We screen 12 films that contain selenium for an electron affinity of 4.15 eV, allowing 0.07 eV, with sequential HSEsol calculations in VASP 6.6.1. A preceding relaxation with PBEsol provides the crystal structures used here.

The table below gives the band gap of every candidate from earlier calculations.

| candidate | crystal structure | film | band gap (eV) |
|---|---|---|---|
| ZnCdTeSe(11-20) | P3m1 | 8.5 Å | 2.4 |
| Al6SeC3S2(10-10) | P31m | 10.4 Å | 2.3 |
| Ag2Se(100) | P2_12_12_1 | 9.0 Å | 1.7 |
| TlCuSe2(110) | I-42d | 6.2 Å | 0.9 |
| Pb5Te4Se(11-20) | R-3m | 9.0 Å | 1.3 |
| Zn2SeS(11-20) | R3m | 3.9 Å | 3.7 |
| TaAlSeO3(001) | – | 10 Å, Se at the surface | 1.9 |
| Ge3TeSeS(010) | Cm | 5.9 Å | 0.9 |
| ZnHgSe2(100) | – | 11 Å, Se at the surface | 1.7 |
| ZnHgSeS(11-20) | P3m1 | 4.0 Å | 3.1 |
| Zn3SeS2(11-20) | R3m | 7.7 Å | 3.5 |
| CdHgSeS(11-20) | R3m | 4.2 Å | 2.4 |

The choice of candidates follows a trend seen in earlier results for films that contain selenium. In these, a larger band gap usually comes with a smaller electron affinity.

ZnCdTeSe(11-20) comes first, with a calculated electron affinity of 3.64 eV. This is too low, so we turn to a crystal with a smaller band gap: Ag2Se(100), with a band gap of 1.7 eV, gives 4.19 eV. This crystal fulfils the criterion, which concludes the search.